# Selection of a crystal with a chosen density from crystals of space group P4/mmm

The goal is a crystal with a density of 5.5 g/cm³, within 0.3 g/cm³, from among 8 crystals of space group P4/mmm. Each candidate is computed separately using PBE in the unnamed code.

The mean atomic mass of each candidate is already known and is listed below.

| candidate | mean atomic mass (u) |
|---|---|
| CuAu | 130.3 |
| Nb2CuPt | 111.1 |
| BaCaTi2O6 | 36.9 |
| Co2AuSn | 108.4 |
| BaCaMn2O6 | 38.3 |
| AlIn | 70.9 |
| Al2CoPt | 77.0 |
| AlFeCo2 | 50.2 |

Earlier results for crystals of space group P4/mmm show that those with a higher mean atomic mass mostly have a higher density. This guides the choice.

CuAu is calculated first and gives a density of 14.4 g/cm³. The result exceeds the target. The next candidate should have a lower mean atomic mass, and BaCaMn2O6, at 38.3 u, is chosen. It yields 5.6 g/cm³. The result matches the target of 5.5 g/cm³ within the tolerance. This crystal is the one looked for.